# Setting the density of Si3Ge (P2/m) through the biaxial strain in the (001) plane

At which biaxial strain in the (001) plane does the density of Si3Ge (P2/m) reach 3.03 g/cm³, within 0.01 g/cm³? PET-MAD-S 1.6 calculations in UPET answer this. Calculations are available only at the following settings: 0, +0.8, +1.6 and +2.4 %.

A first run is made at 0 %. It gives 3.14 g/cm³. It is known that stretching a crystal usually lowers its density. As the value is too high, the search moves to +1.6 % and obtains 3.06 g/cm³. A linear estimate from the last two runs points to about +2.20 %. The closest setting available is +2.4 %, which gives 3.03 g/cm³. The target of 3.03 g/cm³ is thus met within the tolerance, and the search stops here.